# Selection of a crystal by density from crystals that contain tin

Among 13 crystals that contain tin, we search for one with a density of 5.386 g/cm³, within 0.100 g/cm³. Candidates are calculated one at a time with PET-MAD-S 1.6 in UPET 0.3.1. The candidates, with their known mean atomic mass:

```
candidate            mean atomic mass (u)
Si5Sn3 (P3m1)                          62
Sn7C (P-43m)                          105
ZnCu2SnSe3S (Cm)                       73
Si2Sn (I4_1/amd)                       58
Si3SnO8 (Pmm2)                         28
Sn3N4 (P31c)                           59
Ba3Zr3Sn2C2 (P-4m2)                    95
Si21GeSn2 (Cmm2)                       37
NbSiGe2Sn2C2 (P3m1)                    66
SnPbTeS (C2/m)                        121
ZrHf2SnS8 (C2/m)                       69
SnH5CI3N2 (Amm2)                       45
CdHg2SnSe4 (Pmmm)                     119
```

For crystals that contain tin, earlier results show mean atomic masses and densities rising together in most cases, and the choice of candidates follows this.

First, Si5Sn3 is calculated: 4.055 g/cm³. The result is too low. Next is Ba3Zr3Sn2C2, whose mean atomic mass is higher (95 u), giving 6.064 g/cm³. The last two results, joined by a straight line, point to a mean atomic mass of about 84 u. The nearest candidate left is ZnCu2SnSe3S (73 u), which gives 5.402 g/cm³. This crystal satisfies the target within tolerance and is the one sought.